Task for Zn2CdS3 (P3m1): tune the biaxial strain in the (11-20) plane until the minimum direct gap hits 1.401 eV, within 0.020 eV. All runs use LDA in SIESTA. We can run the calculations only at 0, +0.8, +1.6 and +2.4 %.

At 0 % the calculation returns 1.613 eV.

The first run sits at an end of the available settings and comes out too high. That leaves settings on one side only. Next is +1.6 %, which gives 1.415 eV. That lies close enough to 1.401 eV, and the search ends after two runs.